**Matching a required electron affinity within sheets that contain chlorine**

This search targets an electron affinity of 3.1 eV, within 0.1 eV, among 9 sheets that contain chlorine. Each candidate is calculated separately with r2SCAN+D3(BJ) in GPAW. The structures used here were obtained from an earlier relaxation with PBE+D3(BJ).

The candidates and their band gap, as obtained in earlier calculations, are:

```
candidate	form	band gap (eV)
ZnCdCl4	3 layers	4.49
Mg2ZnCl6	single layer	5.80
MgZnCl4	2 layers	5.19
CdCl2	2 layers	4.38
CuCl2	3 layers	0.71
ZnCl2	5 layers	4.51
CaCl2	parallel, Cl over a deeper Cl	6.10
CaCdCl4	2 layers	4.61
Al2PCl	single layer	0.94
```

Guided by earlier results for sheets that contain chlorine, in which the electron affinity is mostly smaller where the band gap is larger, the search proceeds accordingly.

1. The search begins with Al2PCl. Its calculated electron affinity is 5.3 eV.
2. The value is too high. Next comes CdCl2, with a larger band gap of 4.38 eV, giving 4.0 eV.
3. The result exceeds the target. We turn to Mg2ZnCl6, whose band gap is larger at 5.80 eV, and obtain 2.7 eV.
4. A straight line through the last two results puts the target at a band gap of about 5.36 eV. Of the remaining candidates, MgZnCl4 comes nearest (5.19 eV) and gives 3.1 eV.

This is the crystal sought, and the search ends after four runs.